Searching crystals that contain barium for a target formation energy

We sought, among 12 crystals that contain barium, one with a formation energy of -2.06 eV/atom, within 0.10 eV/atom. The formation energy was calculated for one candidate at a time, using PBEsol in GPAW.

The mean atomic mass of each candidate is already known and listed below.

| candidate | structure | mean atomic mass (u) |
|---|---|---|
| Ba2RuSnO6 | Fm-3m | 59.04 |
| BaSr2PbHF7 | Pm | 54.48 |
| BaGaGeH | P3m1 | 70.17 |
| Ba2Ca2Fe3HgO8 | P4/mmm | 53.18 |
| BaPd2As2 | P4/mmm | 100.00 |
| Ba3SrRu2O9 | P-3m1 | 56.38 |
| BaSrZr2O6 | R3m | 50.34 |
| Ba2CeMoSe6 | P4/mmm | 98.46 |
| BaLu2Hf | P-6m2 | 166.44 |
| BaGe2 | I4_1/amd | 94.20 |
| BaNa2IN | P4/mmm | 64.84 |
| BaZrP2O8 | P-3m1 | 34.87 |

Earlier results for crystals that contain barium show that those with a higher mean atomic mass mostly have a higher formation energy, and this trend guided the choice of candidates.

For BaPd2As2, the first candidate, the calculated formation energy is -0.76 eV/atom. Being too high, the value calls for a lower mean atomic mass. For Ba2RuSnO6, with 59.04 u, the result is -2.01 eV/atom. No other candidates were needed, because this crystal meets the target of -2.06 eV/atom within the tolerance.